Screening crystals that contain indium by volume per atom

We calculate the volume per atom of 17 crystals that contain indium one by one with CHGNet 0.3.0+D3(BJ) in the chgnet package until one reaches 24.09 Å³ within 0.70 Å³. The table below lists the known mean atomic mass of every candidate.

| candidate | mean atomic mass (u) |
|---|---|
| InN (wurtzite) | 64.4 |
| InAlN2 (R-3m) | 42.5 |
| GaInO3 (R3c) | 46.5 |
| AlIn3N4 (R3m) | 53.4 |
| AlInO3 (Imma) | 38.0 |
| AlIn3As4 (R3m) | 83.9 |
| Cs2InBiBr6 (Fm-3m) | 106.9 |
| Rb2InAgCl6 (Fm-3m) | 60.6 |
| InS (P-6m2) | 73.4 |
| In2O3 (R-3) | 55.5 |
| GaIn3P4 (R3m) | 67.3 |
| YSc2InN4 (I-4m2) | 43.7 |
| AlGa4InN6 (Cm) | 42.1 |
| In2O3 (Pbcn) | 55.5 |
| Ga2In6Se5S3 (P3m1) | 82.5 |
| GaInP2 (P3m1) | 61.6 |
| AlIn3AsP3 (Cm) | 67.4 |

The choice follows a trend from earlier results for crystals that contain indium: where the mean atomic mass is higher, the volume per atom is mostly larger as well.

1. Our first calculation, for AlInO3, gives a volume per atom of 10.12 Å³.
2. The result is too low. A higher mean atomic mass points to GaIn3P4, with 67.3 u, and the calculation gives 23.57 Å³.

The result matches the target within the tolerance, which identifies this crystal as the one sought.